## Identifying a crystal with the target electron affinity among films that contain carbon

To find an electron affinity of 3.27 eV within 0.10 eV among 8 films that contain carbon, candidates are calculated one at a time with r2SCAN+rVV10 in the unnamed plane-wave code. The table lists the band gap of each candidate from previous calculations.

| candidate | crystal structure | film | band gap (eV) |
|---|---|---|---|
| WSiC2(11-20) | P3m1 | 4.6 Å | 0.32 |
| KCSN(010) | Pbcm | 16.4 Å | 4.55 |
| MgCN2(11-20) | P6_3/mmc | 8.1 Å | 3.56 |
| Si5C(100) | I-4m2 | 3.6 Å, H-capped | 1.14 |
| SiGe2Pb3C6(10-10) | P31m | 5.2 Å | 0.20 |
| SiC2(11-20) | P3m1 | 8.8 Å | 0.15 |
| Si3PbC4(11-20) | P3m1 | 6.5 Å | 0.53 |
| K2PtC2(11-20) | P-3m1 | 10.4 Å | 0.74 |

The choice uses the trend found earlier for films that contain carbon: a larger band gap mostly comes with a smaller electron affinity.

First, SiC2(11-20) is calculated, giving 4.89 eV. This is too high, so a crystal with a larger band gap follows: Si5C(100) (1.14 eV), which gives 3.33 eV. This result is within tolerance of the target, so this is the crystal sought.